Among 12 crystals of space group Cm, I looked for one with an effective electron mass of 0.31 mₑ to within 0.02 mₑ. The calculations were done with r2SCAN in VASP, one candidate at a time. The table below lists the band gap for each candidate, taken from earlier calculations.

\begin{tabular}{lr}
\hline
candidate & band gap (eV) \\
\hline
Al2B3P2N3 & 1.1 \\
YSc2Ga3N6 & 1.4 \\
AlGa2In2As3P2 & 1.0 \\
GaBiO3 & 2.6 \\
LaY5Al2O12 & 5.0 \\
MgZn4CdTe6 & 1.6 \\
Zn3CdHg2S6 & 1.1 \\
Y2SiSnO7 & 4.4 \\
AlGa2In3As2P4 & 1.1 \\
AlGa2BP4 & 1.2 \\
Ge5SnC6 & 1.7 \\
Al3Ga2Sb4As & 0.9 \\
\hline
\end{tabular}

The choice was guided by earlier results for crystals of space group Cm, where those with a larger band gap mostly had a larger effective electron mass. Starting with Al3Ga2Sb4As, the result was 0.18 mₑ. Since the result is below the target, I moved to a larger band gap and took MgZn4CdTe6 (1.6 eV), which gave 0.13 mₑ. The result for MgZn4CdTe6 did not follow the rule of thumb and moved away from the target. The band gap is clearly not the only thing that matters, so I kept going. Since the result is below the target, I moved to a larger band gap and took Ge5SnC6 (1.7 eV), which gave 0.32 mₑ. That matches the target of 0.31 mₑ within the tolerance, so this is the crystal I was looking for. It took three runs to find it.